The task: find which of 13 sheets that contain sulfur reaches an effective electron mass of 0.51 mₑ, within 0.01 mₑ, calculating one candidate at a time with rev-vdW-DF2 in VASP 6.6.1. Known values of minimum direct gap from earlier calculations:

| candidate | form | minimum direct gap (eV) |
|---|---|---|
| In6Se5S | 2 layers | 1.024 |
| Ge2Sn2Se3S | 2 layers | 0.912 |
| HfS2 | 3 layers | 1.900 |
| SnPS3 | single layer | 1.862 |
| Hf2SnS6 | 2 layers | 1.455 |
| Sb4Te4SeS | single layer | 0.882 |
| Sn2SbS2I3 | 2 layers | 0.955 |
| Hf2Se3S | 2 layers | 0.557 |
| Sn4SeS3 | single layer | 1.124 |
| SnS2 | 5 layers | 1.560 |
| Sc2Ge2S5 | single layer | 1.060 |
| ZrS2 | 2 layers | 1.618 |
| Sn4Te2SeS | single layer | 0.769 |

In earlier results for sheets that contain sulfur, minimum direct gap and effective electron mass mostly rise together, a larger minimum direct gap coming with a larger effective electron mass. The next candidate is chosen accordingly.

The first candidate is Hf2SnS6, with an effective electron mass of 0.47 mₑ. The value is too low, so SnS2 is tried next for its larger minimum direct gap of 1.560 eV. It gives 0.39 mₑ. The result for SnS2 moved away from the target, against the rule of thumb, so the minimum direct gap is not all that counts. The search goes on. Since we are below the target, we choose a crystal with a larger minimum direct gap. SnPS3, at 1.862 eV, gives 0.77 mₑ. By a straight line through the last two points, the target lies at a minimum direct gap near 1.655 eV. The closest candidate left, ZrS2 at 1.618 eV, yields 0.50 mₑ. This is the crystal that was looked for, and the search ends.